Using SevenNet-0 in SevenNet, candidates from 14 crystals of space group P-3m1 that contain silicon are calculated one after the other until one has an elastic constant C33 within 5 GPa of 304 GPa.

Earlier calculations already give the volume per atom of every candidate, listed below.

| candidate | volume per atom (Å³) |
|---|---|
| SnSiO4 | 22.50 |
| Co2RuSi6 | 13.61 |
| MgCu2SiO4 | 10.89 |
| Ni3RuSi2 | 11.65 |
| HfTaIn2Si2 | 19.02 |
| Ni3PdSi2 | 11.85 |
| HfMnIn2Si2 | 18.45 |
| Co2PtSi6 | 13.98 |
| ZnPtSi2 | 16.99 |
| Ni3IrSi2 | 11.71 |
| Ni2IrSi6 | 14.10 |
| HfTiIn2Si2 | 18.79 |
| Ni3PtSi2 | 11.94 |
| FeNi3Si2 | 10.85 |

Previous data on crystals of space group P-3m1 that contain silicon link a larger volume per atom to a lower elastic constant C33 in most cases, and that steers which candidate comes next.

Starting with Co2PtSi6, the result is 198 GPa. Below target, so the next pick is FeNi3Si2, whose volume per atom, 10.85 Å³, is smaller. Result: 312 GPa. The two most recent results, joined by a straight line, point to a volume per atom of roughly 11.07 Å³. MgCu2SiO4, with 10.89 Å³, is the nearest remaining candidate, and its calculation gave 370 GPa. The result for MgCu2SiO4 moved away from the target, against the rule of thumb, so volume per atom is not all that counts. The search goes on. With the value too high, Ni3PtSi2 comes next for its larger volume per atom of 11.94 Å³, and it gives 300 GPa. This is the crystal we were looking for, so the search stops here.